The search covers 11 crystals that contain cadmium. Target: a formation energy of -0.8531 eV/atom, within 0.0300 eV/atom. Each run is one PET-MAD-S 1.6+D3(BJ) calculation in UPET for one candidate. Here is the volume per atom for each candidate, taken from earlier calculations.

```
candidate,structure,volume per atom (Å³)
Cd4Hg2TeS5,P3m1,26.576
MgCdSeS,P3m1,25.258
MgCdTe2,I-42d,33.732
Cd2Cu3AgGe2Te8,C2,28.977
ZnCd3S4,P-43m,23.394
ZnCdSeS,Pmc2_1,23.492
Mg3CdSe4,Cm,26.492
Cd4HgTe5,Imm2,34.571
ZnCd3Te4,P-43m,32.751
CdZnS2,P3m1,22.016
Zn2Cd2TeSe2S,P31m,25.761
```

Among crystals that contain cadmium, earlier results link volume per atom and formation energy: those with a larger volume per atom mostly have a higher formation energy. This helps us pick. The search begins with ZnCd3S4, which gives -0.8994 eV/atom. This is too low. So the next crystal should have a larger volume per atom. We take ZnCdSeS, with volume per atom 23.492 Å³. It gives -0.8554 eV/atom. This crystal meets the target of -0.8531 eV/atom. The search ends after two runs.